Calculations with LDA, run in GPAW 26.7.0, were used to find the biaxial strain in the (10-10) plane that brings the density of AlH3 (R-3c) to 1.559 g/cm³, allowing a deviation of 0.004 g/cm³. For this question the available runs cover -1, 0, +1 and +2 % only.

The first run, at 0 %, gives 1.616 g/cm³.

The value so far is too high, and since stretching a crystal usually lowers its density, the next setting to try is +2 %, which gives 1.559 g/cm³. The result lies within the allowed deviation from the target, so the search ends after two runs.